To find the biaxial strain in its plane that brings the film height of GeSb2Te4 (single layer) to 11.108 Å (within 0.020 Å), I ran a series of PBE calculations with CP2K 2026.2. The choice is limited to -2, -1, 0, +1 and +2 %, so any answer has to be one of those.

At 0 % the result is 11.216 Å. Too high, but a single run doesn't show the trend. A second run at -1 % gives 11.317 Å.

From the last two results, a straight line hits the target at roughly +1.1 %. The nearest setting, +1 %, gives 11.120 Å. That is within the tolerance, so the search stops here.